Among 9 crystals that contain cadmium, which one reaches an effective electron mass of 0.06 mₑ, within 0.01 mₑ? Candidates are calculated one by one with PBE in CP2K 2026.2. For the structures themselves, a prior relaxation with r2SCAN was used. For each candidate, the minimum direct gap is available from earlier calculations:

| candidate | structure | minimum direct gap (eV) |
|---|---|---|
| ZnCd2WN4 | Pc | 1.621 |
| Mg3Zn2Cd3Se8 | Pm | 1.203 |
| CdPbSeS | P3m1 | 0.775 |
| Zn2Cd4Se3S3 | P3m1 | 0.727 |
| Mg3Zn2Cd3S8 | Pm | 1.866 |
| CdSnO3 | C2/m | 0.766 |
| Cd6TeSe2S3 | Cm | 0.493 |
| MgCdSn2O6 | R3 | 1.864 |
| Cd6Te4SeS | P3 | 0.398 |

Among crystals that contain cadmium, a larger minimum direct gap mostly goes with a larger effective electron mass, at least in earlier results. That is a useful guide here.

A first run on Mg3Zn2Cd3S8 yields 0.18 mₑ. That is too high, so a crystal with a smaller minimum direct gap comes next: ZnCd2WN4, whose minimum direct gap is 1.621 eV. It gives 0.76 mₑ. Against expectation, ZnCd2WN4 lands further from the target, which shows that minimum direct gap isn't the only factor. Since the result is above the target, I picked Cd6Te4SeS, with a smaller minimum direct gap of 0.398 eV, and got 0.06 mₑ. With that, the search is over, since this crystal meets the target within tolerance.